For MgGaAgPt (F-43m), which pressure gives a Fermi velocity of 10.150 ×10⁵ m/s, within 0.030 ×10⁵ m/s? Each run is a PBE calculation in VASP 6.6.1. The set of possible settings is fixed. It consists of 0, 2, 4 and 8 GPa.

A first calculation at 0 GPa yields 9.992 ×10⁵ m/s. A value that is too low at an end setting leaves one direction open. The search takes that direction. 2 GPa gives 10.162 ×10⁵ m/s. The result is close enough to the target 10.150 ×10⁵ m/s. No further run is needed. Exactly 10.150 ×10⁵ m/s lies at roughly 1.86 GPa, by interpolation between the runs.